For Na5BrCl4 (R-3m), the biaxial strain in the (0001) plane that brings the effective hole mass to 0.98 mₑ within 0.01 mₑ was sought through calculations with LDA in CP2K. Only the values -2.4, -1.2, 0, +1.2 and +2.4 % can be sampled in the calculations.

A first run was made at -1.2 % and gave 1.03 mₑ. As the value was too high and the direction of change was not yet known, a second run was made at -2.4 %. It gave 0.98 mₑ. This lies within the tolerance, and the search was ended after two runs.